**Screening crystals of space group P-4m2 that contain oxygen for a target Young's modulus**

13 crystals of space group P-4m2 that contain oxygen are candidates. Goal: Young's modulus 78.8 GPa within 8.0 GPa. The Young's modulus of each is computed in turn with MACE-MPA-0 in MACE 0.3.16.

Earlier calculations give the following values of formation energy for the candidates.

| candidate | formation energy (eV/atom) |
|---|---|
| MgCdO2 | -1.93 |
| TlCuO2 | -0.63 |
| Cs2K3CuTeO2 | -1.09 |
| Cu2SO | -0.38 |
| Al2CO | -1.34 |
| MgZnCd2O4 | -1.63 |
| ZrHfSn2O8 | -2.65 |
| Mg2ZnCdO4 | -2.05 |
| MgZnO2 | -2.17 |
| Lu2TaNbSi4O16 | -3.11 |
| Cu2SeO | -0.34 |
| MgHgO2 | -1.52 |
| La5Y3H8O8 | -2.35 |

The choice relies on earlier results for crystals of space group P-4m2 that contain oxygen: where the formation energy is higher, the Young's modulus is mostly lower. Cu2SeO is calculated first: 26.5 GPa. That is too low. Next comes a crystal with a lower formation energy: Cs2K3CuTeO2, at -1.09 eV/atom. It gives 22.7 GPa. Cs2K3CuTeO2 moves the value away from the target. The rule of thumb fails here, and formation energy is not the only factor. The search continues. Since the result was too low, we chose MgZnCd2O4, with a lower formation energy (-1.63 eV/atom). Its result was 77.7 GPa. With a target of 78.8 GPa, this crystal meets the criterion, and no further crystals are needed.